**Ionisation energy of GeSn (zinc blende) as a function of thickness of a hydrogen-capped film with (110) faces**

The question here is at which thickness of a hydrogen-capped film with (110) faces the ionisation energy of GeSn (zinc blende) reaches 4.55 eV, within 0.02 eV. We answer it with calculations using r2SCAN in GPAW 26.7.0. The crystal structures were relaxed beforehand with a different method, PBEsol. Keep in mind that runs exist for 4.3, 6.5, 8.6 and 10.8 Å only.

A first calculation at 4.3 Å yields 5.04 eV. With the first run at the edge of the range and its value too high, there is just one direction left. We continue with 8.6 Å and obtain 4.62 eV. Right direction, not far enough. The next run is at 10.8 Å, which gives 4.55 eV. The result lies within the tolerance, and no further runs are needed.